## The strain normal to the plane of Pd2Pt2Si3Ge (Pm) as a function of the biaxial strain in the (001) plane

The question here is which biaxial strain in the (001) plane brings the strain normal to the plane of Pd2Pt2Si3Ge (Pm) to -0.53 % within 0.10 %, and we address it with PET-OMAD-S in UPET 0.3.1. Runs were possible at -1, -0.5, +0.5 and +1 % and at no other settings, which limits the question to these points.

At -0.5 %, the initial run gives 0.55 %. The value so far was too high. Because a crystal that is stretched in a plane usually gets thinner across it, the next run used +0.5 %, which gave -0.54 %. The value is therefore acceptable, and the search concludes after two runs in total. Interpolated between the calculated settings, the point giving exactly -0.53 % lies at about +0.491 %.